## Picking a crystal by its Debye temperature from among crystals of two elements

I had 10 crystals of two elements and wanted one with a Debye temperature of 779 K, give or take 20 K. Using optB86b-vdW in VASP, I calculated the Debye temperature for one candidate after another.

Earlier calculations already give the volume per atom of each candidate, and I have collected them in the table below.

| candidate | structure | volume per atom (Å³) |
|---|---|---|
| AlCo | CsCl type | 11.397 |
| ZrGe | rock salt | 20.373 |
| MnCo | CsCl type | 11.283 |
| Al2Ru | antifluorite | 16.634 |
| SiGe | zinc blende | 21.952 |
| NbIr | P4/mmm | 15.843 |
| InN | rock salt | 12.807 |
| CuIr | P4/mmm | 13.237 |
| ScN | rock salt | 11.333 |
| CrN | I4/mmm | 8.710 |

For crystals of two elements, earlier results show a clear tendency: a larger volume per atom mostly comes with a lower Debye temperature. I let this guide the choice. The first candidate is CuIr, and its Debye temperature comes out as 305 K. The value is too low, so the next candidate has a smaller volume per atom: CrN, at 8.710 Å³, giving 777 K. This crystal fits the target of 779 K, and I stopped there after two runs.